**Finding the right biaxial strain in the (001) plane for a chosen mean nearest-neighbour distance in In6AsP5 (C222)**

At which biaxial strain in the (001) plane does the mean nearest-neighbour distance of In6AsP5 (C222) reach 2.568 Å, within 0.002 Å? Calculations with SevenNet-0 in SevenNet can answer this. Runs were possible at a fixed set of settings only. These were -2.4, -1.2, 0, +1.2 and +2.4 %.

A first calculation at -1.2 % gives 2.573 Å.

The current value is too high. Here the physics helps, since stretching a crystal usually moves its atoms apart. The next setting is therefore -2.4 %. It gives 2.562 Å. The best the search can offer is -1.2 %, with 2.573 Å. It is not within the tolerance. The target of 2.568 Å lies between the results for the neighbouring settings -2.4 % and -1.2 %. On a straight line between those results, it would be reached at about -1.7 %.